Picking from crystals of three elements by mean nearest-neighbour distance

The aim is a crystal with a mean nearest-neighbour distance of 2.4379 Å, within 0.0400 Å, chosen from 11 crystals of three elements. Candidates are calculated one by one with PET-OMat-S in UPET. The table below lists the mean atomic mass of each candidate, which is already known.

| candidate | structure | mean atomic mass (u) |
|---|---|---|
| CoPt2Si6 | I4/mmm | 68.6 |
| NbVO4 | P2_1/c | 34.6 |
| PbZrO3 | P4mm | 69.3 |
| AlAgTe2 | P-3m1 | 97.5 |
| Sn3Te2Se | C2/m | 115.1 |
| MnMoN2 | P6_3/mmc | 44.7 |
| Fe2TeSe3 | Pm | 79.4 |
| In4SbAs3 | Amm2 | 100.7 |
| K3ScI6 | Fm-3m | 92.4 |
| Cd2Re2O7 | Fd-3m | 64.5 |
| ZrHf5N6 | P2/m | 89.0 |

For crystals of three elements, I know from earlier results that the mean nearest-neighbour distance mostly rises with the mean atomic mass. Where I need a larger mean nearest-neighbour distance, I pick a candidate whose mean atomic mass is higher.

For AlAgTe2, the first candidate, I find 2.8983 Å. Since the value lies above the target, I choose a crystal with a lower mean atomic mass. This is CoPt2Si6 (68.6 u), which gives 2.4172 Å. This is close enough to the target of 2.4379 Å, so I stop here with this crystal after two runs.